## Finding the thickness of a film with (11-20) faces that gives Al2PN (P3m1) a target minimum direct gap

This workflow looks for the thickness of a film with (11-20) faces that brings the minimum direct gap of Al2PN (P3m1) to 0.54 eV, with a tolerance of 0.05 eV. The calculations use PW91 in SIESTA 5.4.2. The crystal structures used here were relaxed beforehand with PBE. Only the settings 5.2, 8.7, 12.2 and 15.7 Å can be computed.

At 12.2 Å, the first calculation gives 0.77 eV. The value so far is too high, but one run gives no direction. A second run at 15.7 Å gives 0.53 eV. That is close enough to the target of 0.54 eV, and the search stops after two runs.